Which share of Zn replaced by Mg brings the lattice parameter c of ZnAu (CsCl type) to 5.4289 Å, give or take 0.0100 Å? The calculations below, done with PBEsol in VASP, settle it. Runs were only possible at 0, 33.3, 66.7 and 100 %, so the answer is limited to those points.

The first run, at 33.3 %, gives 5.5278 Å.

That is too high, and one run doesn't show which way to go, so the second run is at 0 %. It gives 5.4285 Å.

With that, the target is met within tolerance and no further runs are needed.

By interpolation between the runs, the setting for exactly 5.4289 Å is near 0.1 %.